### Target lattice parameter a of Ta2NbN3 (P-62m) by varying the share of Ta replaced by V

Question: which share of Ta replaced by V gives Ta2NbN3 (P-62m) a lattice parameter a of 5.090 Å, to within 0.010 Å? Runs with VASP 6.6.1 at the TPSS level settle it. The possible settings are 0, 25, 50, 75 and 100 %, and no others.

First result: 5.043 Å, at 100 %. With the first run at an extreme setting and its value too low, the search can only continue to one side. 50 % gives 5.145 Å. A linear estimate from the last two runs puts the target at about 77 %, so we run the closest setting, 75 %, and get 5.092 Å. This lies close enough to the target of 5.090 Å, and the search is complete after three runs.